Screening lead-doped crystals by change in volume per atom

The target was a change in volume per atom of 2.28 %, within 0.20 %, among 12 lead-doped crystals. Calculations used r2SCAN+SOC in the unnamed plane-wave code, one candidate at a time.

The table below records the distance to the site's neighbours of each candidate, taken from earlier calculations.

```
candidate,crystal structure,defect,mean distance to neighbours (Å)
ZnSnAs2,I-42d,"Pb-doped, cell of 32 atoms",2.70
ZrN,rock salt,"Pb-doped, cell of 32 atoms",2.44
Ga4InCu3O8,Pmm2,"Pb-doped, cell of 32 atoms",2.20
AlAgO2,R-3m,"Pb-doped, cell of 28 atoms",2.20
NaLiTaNbO6,R3,"Pb-doped, cell of 40 atoms",2.56
Ti3In,P6_3/mmc,"Pb-doped, cell of 24 atoms",2.96
CdAg2GeTe2Se2,C2,"Pb-doped, cell of 32 atoms",3.01
Al3Ni2,P-3m1,"Pb-doped, cell of 30 atoms",2.78
InNi3Sn2,P6/mmm,"Pb-doped, cell of 36 atoms",2.66
Ga3In2Sb5,R3m,"Pb-doped, cell of 30 atoms",2.91
CdP2,Pna2_1,"Pb-doped, cell of 24 atoms",2.59
InRh,CsCl type,"Pb-doped, cell of 32 atoms",2.78
```

Among lead-doped crystals, a larger distance to the site's neighbours had mostly gone with a smaller change in volume per atom in earlier results. The search used this as a guide, within lead-doped crystals only.

First, Pb-doped AlAgO2 was calculated. Its change in volume per atom came out as 7.12 %.

Too high. A larger distance to the site's neighbours was sought, and Pb-doped Al3Ni2, at 2.78 Å, gave 2.32 %.

This was the crystal sought, and the search for 2.28 % ended after two runs.